## The band gap of crystals that contain tin: finding a suitable crystal

Among 11 crystals that contain tin, we seek one whose band gap is 4.821 eV, to within 0.200 eV. Each candidate is calculated in turn with RS-DDH, using the unnamed code. It should be mentioned that the crystal structures had been relaxed with r2SCAN before these values were calculated. For all candidates, the mean atomic mass is known in advance. The values are as follows.

```
candidate         structure  mean atomic mass (u)
MgSnO3                 Cmcm                    38
LiGaSnS4                I-4                    46
BaSnO3     cubic perovskite                    61
Sc2TiSnO7                Cm                    33
Sc2SiSnO7                Cm                    32
Mg2GeSnO6              C2/m                    34
GaAgSnS4                I-4                    61
NaGaSnS4                I-4                    49
Zn2SiSnO6                R3                    37
Sc2GeSnO7                Cm                    36
GaAuSnS4                I-4                    73
```

Among crystals that contain tin, a higher mean atomic mass has mostly gone together with a smaller band gap in earlier results. We use this tendency to choose among the candidates.

Starting with BaSnO3, we obtain 3.051 eV. This is too low, so a crystal with a lower mean atomic mass is taken next: LiGaSnS4, with a mean atomic mass of 46 u. It gives 3.751 eV. Since the value is too low, the next candidate should have a lower mean atomic mass. We choose Zn2SiSnO6 (37 u), which gives 4.747 eV. This crystal is therefore the one sought, and the search ends here.